Target: a maximum zone-centre phonon frequency without LO shift of 811.5 cm⁻¹ (within 3.0 cm⁻¹) for GeO2 (Pbcn). The biaxial strain in the (001) plane is varied and each setting is calculated with PBEsol in the unnamed code. The entries for this crystal cover -1.5, -0.75, 0, +0.75 and +1.5 % and no other settings.

The search begins at 0 % with a result of 783.7 cm⁻¹. This is too low, and one run does not show which way to go, so a second run is made at +1.5 %. It gives 756.3 cm⁻¹.

The last two results, joined by a straight line, point to about −1.52 %. At −1.5 %, the nearest setting, the result is 812.4 cm⁻¹. The run at −1.5 % gives 812.4 cm⁻¹, which meets the target of 811.5 cm⁻¹.